### Searching crystals that contain cadmium for a target formation energy

Target: a formation energy of -2.1656 eV/atom ± 0.0800 eV/atom, sought among 14 crystals that contain cadmium. Each candidate is a separate PBE calculation in CP2K. For each candidate, the mean nearest-neighbour distance is already known from earlier calculations and is given here.

| candidate | structure | mean nearest-neighbour distance (Å) |
|---|---|---|
| CdF2 | fluorite | 2.382 |
| CdPb5Te6 | C2/m | 3.204 |
| CdSnAs2 | I-42d | 2.681 |
| CdHgSeS | R3m | 2.625 |
| Na2CdGeO4 | Pmm2 | 2.138 |
| Zn3Cd4Te6Se | R3m | 2.722 |
| CdS | rock salt | 2.758 |
| Ba2CdOsO6 | Fm-3m | 2.181 |
| CdTiO3 | R-3 | 1.964 |
| ZnCd3Te2SeS | Pmm2 | 2.613 |
| CdCoO2 | P4/mmm | 2.253 |
| CdHgTeS | P2 | 2.652 |
| Zn2Cd2TeS3 | Pm | 2.447 |
| ZnCdSn2O4 | P4/mmm | 2.435 |

Earlier work on crystals that contain cadmium suggests that their mean nearest-neighbour distances and formation energies mostly rise together, a larger mean nearest-neighbour distance going with a higher formation energy. That guided the selection here. The search begins with CdHgSeS, whose formation energy comes out at -0.4129 eV/atom. With the result too high, the next choice is Na2CdGeO4, which has a smaller mean nearest-neighbour distance (2.138 Å). The calculation gives -1.2930 eV/atom. The value is above the target, so CdTiO3 is chosen for its smaller mean nearest-neighbour distance of 1.964 Å. Its result is -2.2448 eV/atom. The search ends with this crystal, whose result is within the tolerance.